Which of the crystals of space group R3m has the wanted bulk modulus

The task here is to find, among 15 crystals of space group R3m, a crystal whose bulk modulus is 222.8 GPa within 7.0 GPa. Each candidate is calculated in turn with PBEsol in the unnamed plane-wave code. We begin from the mean nearest-neighbour distance of the candidates, taken from earlier calculations and given in the table that follows.

```
candidate,mean nearest-neighbour distance (Å)
ZrTiGe,2.543
BaTiO3,2.056
Zn5Cd2Te7,2.651
MoSiC2,1.924
V2GaC,2.167
AlGa3InAs5,2.466
AlGa4As5,2.451
Ti7TaC4,2.088
AlGa3InN5,1.944
Nb3CN,2.169
SnPb3Te2Se2,3.073
Al2GaInSb4,2.675
Ga3In2P5,2.400
Zn4TeSe3,2.458
Al5Sb4As,2.600
```

Among crystals of space group R3m, a larger mean nearest-neighbour distance mostly goes with a lower bulk modulus, as earlier results show. This tells us which candidates to try first. The search opens with Zn5Cd2Te7, which gives 46.7 GPa. Too low. Following the rule of thumb, we move to a smaller mean nearest-neighbour distance and calculate MoSiC2 (1.924 Å), which gives 223.7 GPa. This is close enough to the target of 222.8 GPa, so this is the crystal we set out to find.